### TaVN2 (P4/mmm): setting the lattice parameter c by means of pressure

This section describes a search for the pressure that brings the lattice parameter c of TaVN2 (P4/mmm) to 4.217 Å, within 0.002 Å. All runs use PET-OMAD-S in UPET 0.3.1. The set of admissible settings is restricted to 0, 2.5, 5 and 10 GPa.

A first calculation is carried out at 0 GPa. It gives 4.231 Å. At this stage the result is too high. It is known that pressure usually shortens the lattice parameters. The search therefore moves to 5 GPa, where the calculated value is 4.213 Å. With the target bracketed by 0 GPa and 5 GPa, the setting 2.5 GPa between them is chosen next. The result is 4.222 Å. For the neighbouring settings 2.5 GPa and 5 GPa, the calculated values enclose the target of 4.217 Å. Neither is within the tolerance, so the search closes without a result. The closest value, 4.213 Å, belongs to 5 GPa, and a linear estimate places the target near 3.9 GPa.